Which share of Pt replaced by Pd brings Pt2SiGe (Pmn2_1) to the desired formation energy

The question was at which share of Pt replaced by Pd the formation energy of Pt2SiGe (Pmn2_1) comes to -0.5576 eV/atom, within 0.0020 eV/atom. I answered it by calculations with PET-OMat-S in UPET. The calculations can only be carried out at 0, 25, 50, 75 and 100 %, so the answer is limited to these settings.

The calculation at 0 %, the first of the series, gave -0.5634 eV/atom. 25 % was tried next, because the first run, made at the end of the range of settings, gave a value that was too low and left candidates on one side only. It gave -0.5534 eV/atom. No setting meets the requirement. The target of -0.5576 eV/atom lies between the results for 0 % and 25 %, which are neighbouring settings, but neither result is within the tolerance. The closer of the two is 25 %, with -0.5534 eV/atom. A straight line between the two results reaches -0.5576 eV/atom at about 15 %.